## Search over biaxial strain in the (11-20) plane for a target mean nearest-neighbour distance of Al2AsP (R3m)

At which biaxial strain in the (11-20) plane does Al2AsP (R3m) reach a mean nearest-neighbour distance of 2.374 Å, within 0.002 Å? This is determined by calculations with PBEsol in VASP 6.6.1. The permitted settings are -3.6, -2.4, -1.2 and 0 %. No other values can be requested.

Run 1: 0 %, result 2.393 Å. −2.4 % is chosen next. The value so far is too high, and stretching a crystal usually moves its atoms apart. The run with −2.4 % gives 2.358 Å.

A linear estimate based on the last two runs gives −1.3 %. The closest available setting is −1.2 %. It yields 2.375 Å. The result matches 2.374 Å within the tolerance. The search ends after three runs.

Table of runs, in the order performed:

| strain (%) | mean nearest-neighbour distance (Å) |
|---|---|
| 0 | 2.393 |
| −2.4 | 2.358 |
| −1.2 | 2.375 |